Here we have 11 crystals that contain oxygen, and we look for one with a volume per atom of 9.8 Å³, within 0.4 Å³. The volume per atom is calculated for one candidate at a time with PBE in the unnamed plane-wave code.

Here is the mean atomic mass of each candidate, which is already known:

<table>
<tr><th>candidate</th><th>mean atomic mass (u)</th></tr>
<tr><td>ZrSiO4 (Cmmm)</td><td>31</td></tr>
<tr><td>VPb2SbO6 (Amm2)</td><td>68</td></tr>
<tr><td>ReMoO6 (P4mm)</td><td>47</td></tr>
<tr><td>AlNi2O4 (spinel)</td><td>30</td></tr>
<tr><td>Sr2ZrSnO6 (P4/mbm)</td><td>48</td></tr>
<tr><td>MgGe2O5 (Cmcm)</td><td>31</td></tr>
<tr><td>NaWH3O (P-1)</td><td>38</td></tr>
<tr><td>EuGd2O3 (Imm2)</td><td>86</td></tr>
<tr><td>TaAlPb2O6 (Amm2)</td><td>72</td></tr>
<tr><td>NbSb2AsO10 (Amm2)</td><td>41</td></tr>
<tr><td>Al3O4 (Imma)</td><td>21</td></tr>
</table>

Earlier results tell us something useful about crystals that contain oxygen: when the mean atomic mass is higher, the volume per atom is mostly larger as well. This guides which candidate we pick.

First we calculate VPb2SbO6 and get a volume per atom of 19.4 Å³. The value is above the target. We move to a lower mean atomic mass and pick Al3O4, with 21 u, which gives 9.8 Å³. This crystal meets the target of 9.8 Å³, so no more candidates need to be checked. In total the search took two runs.